Among 11 crystals of four elements, we look for a transverse speed of sound of 2.75 km/s, to within 0.10 km/s, running optPBE-vdW in VASP 6.6.1 for one candidate after another.

From earlier calculations, each candidate has a known mean nearest-neighbour distance:

| candidate | structure | mean nearest-neighbour distance (Å) |
|---|---|---|
| NaZn2AlTe4 | I-42m | 2.71 |
| SiBPN4 | R3 | 1.50 |
| TaNbBi2O8 | P2 | 2.02 |
| Sc2InCu3O6 | C2/m | 1.93 |
| Zn3Be2Se4S | I-4m2 | 2.35 |
| ZnAlPSe | R3m | 2.40 |
| KLiTa2O6 | Fm-3m | 2.17 |
| Zn2GaPN4 | I-4 | 1.81 |
| Zn2AlAgTe4 | I-42m | 2.69 |
| ScIn2Cu3O6 | C2/m | 1.94 |
| Zn2AlAuTe4 | I-42m | 2.69 |

Guiding the choice is a trend from earlier results for crystals of four elements: those with a larger mean nearest-neighbour distance mostly have a lower transverse speed of sound. First up: SiBPN4, with a transverse speed of sound of 5.89 km/s. Since the result exceeds the target, Zn3Be2Se4S follows, with a larger mean nearest-neighbour distance of 2.35 Å, and yields 2.74 km/s. This crystal is the one sought, matching 2.75 km/s. The search ends after two runs.